This workflow looks for the biaxial strain in the (0001) plane that brings the volume per atom of CdS (P3m1) to 24.3 Å³, allowing a deviation of 0.1 Å³, and answers the question with Stillinger-Weber calculations in LAMMPS 22 Jul 2025. Calculations are limited to a fixed set of settings, namely -3, -1.5, 0, +1.5 and +3 %.

The search begins at +1.5 %, where the calculation gives 25.4 Å³.

The value obtained so far is too high. Because stretching a crystal usually gives it more volume, the search moves to -1.5 %, which gives 24.3 Å³. Since the result falls inside the tolerance, the search is complete after two runs.